For MgO (P6_3/mmc), I determine with G0W0@PBE calculations in VASP the pressure at which the band gap comes to 6.15 eV within 0.03 eV. For the crystal structures, I relied on a prior relaxation performed with PBEsol. The settings available to me were 0, 4, 8, 12 and 16 GPa, and I have no results in between.

At 4 GPa, the first calculation yields 5.98 eV. This is too low, and a single run does not show which direction to take, so I run a second calculation at 8 GPa. It gives 6.14 eV. The run at 8 GPa gives 6.14 eV and thus meets the target. In total, I needed two runs.